Among 8 crystals that contain selenium, I am looking for one with a minimum direct gap of 4.181 eV, within 0.100 eV. I calculate the minimum direct gap one candidate at a time with G0W0@PBE in VASP. All structures were relaxed beforehand with PBEsol, and I kept them fixed for the calculations reported here. The following table lists the known mean atomic mass for each candidate.

| candidate | structure | mean atomic mass (u) |
|---|---|---|
| Cd4Te2SeS | P3m1 | 102.0 |
| CaLi4Se2I2 | P4/mmm | 53.3 |
| Na2Se | antifluorite | 41.7 |
| MgSe | wurtzite | 51.6 |
| Ga2Tl2Te3Se | Fmm2 | 126.2 |
| Y2SeO2 | I4/mmm | 57.8 |
| Ca2TeSe | R3m | 71.7 |
| LiSbSe2 | P3m1 | 71.7 |

I used a trend from earlier results for crystals that contain selenium. Those with a higher mean atomic mass mostly have a smaller minimum direct gap.

Starting with Y2SeO2, I get 3.775 eV for the minimum direct gap. The value is too low. So the next pick is MgSe, whose mean atomic mass is lower, at 51.6 u. It gives 4.141 eV. This is the crystal I was looking for, so the search ends after two runs.